Search over pressure for the target mean nearest-neighbour distance of Lu (hcp)

This search looks for the pressure at which the mean nearest-neighbour distance of Lu (hcp) comes to 3.321 Å, within 0.002 Å, using PBEsol in GPAW 26.7.0. The available runs cover 0, 0.5, 1 and 1.5 GPa and no other settings.

The first run, at 0 GPa, gives 3.333 Å. The value so far is too high. Since pressure usually brings the atoms closer together, the search moves to 1 GPa, which gives 3.312 Å. The last two runs, joined by a straight line, point to roughly 0.57 GPa. At 0.5 GPa, the nearest available setting, the result is 3.322 Å. The result matches the target of 3.321 Å within the tolerance, and the search stops after three runs.